### Search for the pressure at which TaC (rock salt) reaches a target maximum zone-centre phonon frequency without LO shift

The pressure at which the maximum zone-centre phonon frequency without LO shift of TaC (rock salt) equals 589.58 cm⁻¹ within 1.00 cm⁻¹ is sought. Calculations are carried out with PET-OMAD-S in UPET 0.3.1. Calculations can be performed only at 0, 2, 4, 6 and 8 GPa.

At 0 GPa, a value of 562.87 cm⁻¹ is obtained in the first run. Because the first run was placed at the end of the available range and its value was too low, the search is restricted to the settings on one side. The next run uses 4 GPa, and 576.54 cm⁻¹ is obtained. From a linear estimate based on the last two results, the target is expected near 7.8 GPa. The closest setting that can be used is 8 GPa, where 589.35 cm⁻¹ is obtained. With this result inside the tolerance, the search is complete after three runs.